I looked for the pressure at which the volume per atom of H2C7S6 (P-1) comes to 13.708 Å³, within 0.100 Å³, using rVV10 in VASP 6.6.1. The available settings for runs are 0, 2, 4 and 6 GPa, and no others.

The first run, at 0 GPa, gives 15.033 Å³. The value so far is too high. Since pressure lowers the volume per atom, the next run was 4 GPa, which gave 12.980 Å³. A straight line through the last two runs reaches the target at about 2.6 GPa. The nearest available setting is 2 GPa, which gives 13.723 Å³. This meets the target of 13.708 Å³ within the tolerance, and the search stops after three runs.